Setting the minimum direct gap of Mg2VInO6 (Cc) through the biaxial strain in the (001) plane

The aim is to find the biaxial strain in the (001) plane at which Mg2VInO6 (Cc) has a minimum direct gap of 1.962 eV, to within 0.020 eV. Calculations use WC in SIESTA. Relaxation of the structures was done earlier with r2SCAN, not with the method used here. Only the settings 0, +1, +2 and +3 % can be used.

We start at 0 %. The result is 2.195 eV. The first run was at an end of the available range, and the result came out too high. This leaves settings on one side only. The next choice is +2 %, which gives 1.972 eV. That is close enough to 1.962 eV. No further runs are needed.